The search covers 10 films with (100) faces that contain tin and stops at one whose surface energy is 0.31 J/m², within 0.03 J/m². Calculations use CHGNet 0.3.0 in the chgnet package, one candidate per run. The following table lists the mean nearest-neighbour distance for each candidate, taken from earlier calculations.

\begin{tabular}{lrrr}
\hline
candidate & crystal structure & film & mean nearest-neighbour distance (Å) \\
\hline
SnSiO4(100) & Pmn2\_1 & 7.4 Å & 1.8301 \\
Sr2TiSnO6(100) & I4/m & 11.3 Å & 2.0659 \\
SnPb4Te4Se(100) & Imm2 & 4.6 Å & 2.9633 \\
HfSnO4(100) & Cmmm & 6.8 Å & 2.0136 \\
SnO2(100) & P4\_2/mnm & 7.2 Å & 2.0530 \\
GeSn2C(100) & Pmn2\_1 & 7.8 Å & 2.2849 \\
Cs2SnCl6(100) & Fm-3m & 3.8 Å & 2.7357 \\
Ag3Sn(100) & Pmmn & 9.6 Å & 2.9357 \\
CaMnSn(100) & P4/nmm & 4.4 Å & 2.8443 \\
GeSnO4(100) & I-4m2 & 7.8 Å & 1.9089 \\
\hline
\end{tabular}

Among films with (100) faces that contain tin, a larger mean nearest-neighbour distance mostly goes with a lower surface energy, according to earlier results. This guides the choice of candidates.

First calculated is Sr2TiSnO6(100). Its surface energy comes out as 0.86 J/m². With the value too high, CaMnSn(100) follows, with a larger mean nearest-neighbour distance of 2.8443 Å. It yields 0.65 J/m². To lower the result, the search moves to a larger mean nearest-neighbour distance, choosing SnPb4Te4Se(100) (2.9633 Å). Its result is 0.13 J/m². From the last two results, a linear estimate puts the target at about 2.9221 Å in mean nearest-neighbour distance. Among those left, Ag3Sn(100) is nearest at 2.9357 Å, and its result is 0.29 J/m². This crystal is the one that was looked for, and the search ends after four runs.